Screening boron vacancies by defect formation energy

The aim was to find which of 8 boron vacancies had a defect formation energy of 3.156 eV, within 0.300 eV. The defect formation energy was calculated for one candidate at a time with PET-OMat-S+D3(BJ) in UPET 0.3.1. Earlier calculations had already given the outward shift of the neighbours for every candidate. These values are shown in the table.

| candidate | crystal structure | defect | mean outward shift of neighbours (Å) |
|---|---|---|---|
| BAs | zinc blende | B vacancy, cell of 53 atoms | -0.1 |
| Al3BN4 | Cmc2_1 | B vacancy, cell of 31 atoms | 0.3 |
| RbBe2BO3F2 | R32 | B vacancy, cell of 35 atoms | 0.1 |
| BSbO4 | I-4 | B vacancy, cell of 23 atoms | 0.3 |
| BP | I-4m2 | B vacancy, +1.6% biaxial strain in the (001) plane, cell of 31 atoms | 0.0 |
| Al3GaB2N6 | Cm | B vacancy (site 2 of 2), cell of 35 atoms | 0.3 |
| SrB6 | Pm-3m | B vacancy, cell of 55 atoms | 0.0 |
| Al2GaB3N6 | Cm | B vacancy (site 3 of 3), cell of 35 atoms | 0.4 |

The choice of candidates followed a trend seen in earlier results for boron vacancies: where the outward shift of the neighbours was larger, the defect formation energy was mostly higher as well.

The first calculation, for the B vacancy in RbBe2BO3F2, returned 11.309 eV. The result lay above the target. The next candidate, the B vacancy in BAs, had a smaller outward shift of the neighbours (-0.1 Å) and gave 2.000 eV. Below target, so the search moved to a larger outward shift of the neighbours: the B vacancy in BP (0.0 Å) gave 3.059 eV. With this result inside the tolerance, the crystal was identified and no further candidates were examined. The search used three runs.